**Strain along [11-20] under uniaxial stress as a control parameter for the minimum direct gap of AlInP2 (R3m)**

This section describes a search for the strain along [11-20] under uniaxial stress that brings the minimum direct gap of AlInP2 (R3m) to 2.122 eV, with a tolerance of 0.007 eV. All runs use HSE06@PBE in GPAW 26.7.0. The crystal structures used here had been relaxed beforehand with PBE. The available settings are limited to 0, +0.75, +1.5 and +2.25 %, and no runs are possible at other values.

The first run is made at +1.5 % and gives 2.076 eV. As the value falls short of the target and the direction of change is not yet known, a further run at +2.25 % is carried out. It yields 2.029 eV.

From a linear estimate based on the last two results, the target is expected near +0.77 %. The closest setting that can be used is +0.75 %, where 2.121 eV is obtained. This result is accepted as within the tolerance, and the search is concluded.

The table below lists each run described above, in the order of execution.

| strain (%) | minimum direct gap (eV) |
|---|---|
| 1.5 | 2.076 |
| 2.25 | 2.029 |
| 0.75 | 2.121 |